The task is to find the share of S replaced by Te that gives InS (single layer) a mean nearest-neighbour distance of 2.6056 Å, to within 0.0090 Å. The runs use PBE+D3(BJ) in CP2K 2026.2. Calculations are available only at the following settings: 0, 25, 50, 75 and 100 %.

A first calculation at 25 % yields 2.5878 Å.

The result falls short of the target. A second run at 0 %, needed to find the direction, yields 2.5450 Å.

Since the last step led away from the target, we turn to 50 % and obtain 2.6321 Å.

Between the neighbouring settings 25 % and 50 % the result passes the target value of 2.6056 Å, but neither lies within the tolerance. The best available setting is 25 %, which gives 2.5878 Å. Interpolating linearly puts the target at about 35 %.